The question here is which of 14 crystals of space group P3m1 reaches a maximum zone-centre phonon frequency without LO shift of 294 cm⁻¹, within 40 cm⁻¹. Candidates are calculated one after the other with PET-OMAD-S, using UPET 0.3.1. The search uses the mean atomic mass of each candidate, already known and given in this table.

```
candidate    mean atomic mass (u)
Sc2InBN4                       34
ZrTa4WC6                       89
GaIn4B3N8                      42
AlGaIn4P6                      62
Zn3Be2Hg3S8                    67
Zr3Hf2VN6                      64
GeSn2Pb                       129
Al3Sb2As                       67
ScAlInN3                       38
Si4Ge7Sn5                      76
AlIn2Sb3                      104
Y2AlInN4                       47
InAlSb2                        96
SiGe3                          61
```

Among crystals of space group P3m1, earlier results suggest that the maximum zone-centre phonon frequency without LO shift mostly falls as the mean atomic mass rises. The search uses this to choose the next candidate. For the first candidate, Y2AlInN4, the calculation gives 737 cm⁻¹. That is above the target. The next candidate therefore has a higher mean atomic mass: ZrTa4WC6, at 89 u, which gives 707 cm⁻¹. The last result is too high, so a crystal with a higher mean atomic mass is next: GeSn2Pb, whose mean atomic mass is 129 u. It gives 198 cm⁻¹. Too low, so the next choice is AlIn2Sb3, whose mean atomic mass is lower (104 u). The result is 307 cm⁻¹. It matches the target of 294 cm⁻¹, so the search ends here.